I am looking for the biaxial strain in the (11-20) plane at which the band gap of WO3 (P6/mmm) comes to 0.91 eV (within 0.01 eV), using r2SCAN in the unnamed code. For this question I am limited to the settings -2.4, -1.2, 0, +1.2 and +2.4 %, and I cannot place runs between them.

At 0 % I get 0.97 eV. The value is above the target, and with a single point I cannot tell which way to move. I tried +1.2 % next and got 0.91 eV. That is close enough to the target of 0.91 eV, and the search ends here.